The band gap of BiSbSe3 (single layer) depends on the biaxial strain in its plane. We seek the setting that gives 0.794 eV, within 0.008 eV, using calculations with PBE in FLEUR. The geometries were not optimized anew: they had been relaxed beforehand with PBEsol. Only the settings -2, -1, 0, +1 and +2 % may be used for runs. Intermediate values are not accessible.

We begin at -1 %, which yields 0.775 eV.

This is too low. With a single run the direction is not yet known, so a second run is made at -2 %. It gives 0.817 eV. The settings -2 % and -1 % are neighbours, and their results bracket the target of 0.794 eV. Neither result, however, lies within the tolerance. The closer of the two is -1 %, with 0.775 eV. A straight line between the two results reaches the target at about -1.5 %.